# Worked example: tuning the lattice parameter a of HfTi3O8 (C2/m) through the share of Ti replaced by Zr

For HfTi3O8 (C2/m), we look for the share of Ti replaced by Zr at which the lattice parameter a comes to 9.3533 Å, allowing a deviation of 0.0200 Å. Each run uses PBEsol in Quantum ESPRESSO 7.5. Calculations are available only at the following settings: 0, 33.3, 66.7 and 100 %.

The first run, at 0 %, gives 9.2703 Å. Here the first result is too low, and it came from an extreme setting. That leaves settings on one side only. Taking 33.3 % next, we obtain 9.3654 Å. With this result inside the tolerance, the search ends after two runs. By interpolation, the setting for exactly 9.3533 Å is about 29.1 %.